### Finding the biaxial strain in the (0001) plane that gives Hf2WMo3N6 (P3m1) the desired volume per atom

At which biaxial strain in the (0001) plane does the volume per atom of Hf2WMo3N6 (P3m1) come to 10.19 Å³, within 0.02 Å³? The question was answered with PET-OMAD-S calculations carried out in UPET. Runs are available at -2.25, -1.5, -0.75 and 0 % and at no other settings, which means the setting in question can only be one of these.

A first calculation at 0 % yields 10.40 Å³. It is known that stretching a crystal usually gives it more volume. With the current value too high, this pointed the search toward -1.5 %, and the run there gave 10.19 Å³. This satisfies the tolerance, and the search is complete.